## Selecting a crystal by work function from films that contain palladium

Among 13 films that contain palladium, which one reaches a work function of 3.830 eV within 0.040 eV? PBEsol calculations in VASP test one candidate at a time.

From earlier calculations, the candidates have the following values of mean nearest-neighbour distance:

| candidate | crystal structure | film | mean nearest-neighbour distance (Å) |
|---|---|---|---|
| VPd3(100) | I4/mmm | 5.7 Å | 2.64 |
| Ni4PdPt(110) | – | 8 Å, Pd at the surface | 2.41 |
| PdPtSnSb(11-20) | P3m1 | 8.2 Å | 2.65 |
| Cu2Pd(110) | – | 8 Å, Pd at the surface | 2.52 |
| Mg2ZnPd(110) | P4/mmm | 4.5 Å | 2.70 |
| Ni2Pd(010) | Immm | 5.3 Å | 2.47 |
| SrLaPd4As4(010) | C2/m | 4.3 Å | 2.56 |
| Ni2Pd3PtSi3(010) | Amm2 | 21.2 Å | 2.35 |
| PdPtSi2(010) | Pmn2_1 | 16.7 Å | 2.41 |
| NiPdSi2(010) | Pmn2_1 | 5.4 Å | 2.33 |
| Pd6Si2Ge(10-10) | P-62m | 11.3 Å | 2.41 |
| CdPdO3(010) | Cc | 14.2 Å | 1.96 |
| Hf3Ni5Pd2Si5(110) | – | 10 Å, Pd at the surface | 2.38 |

Among films that contain palladium, a larger mean nearest-neighbour distance has mostly gone with a smaller work function in earlier results, and the search uses this as a guide.

The first candidate is Ni2Pd(010), with a work function of 4.935 eV. The result is too high. A crystal with a larger mean nearest-neighbour distance follows, Mg2ZnPd(110) at 2.70 Å, and gives 3.810 eV. The result lies within the tolerance, so this crystal is the one sought. The search took two runs.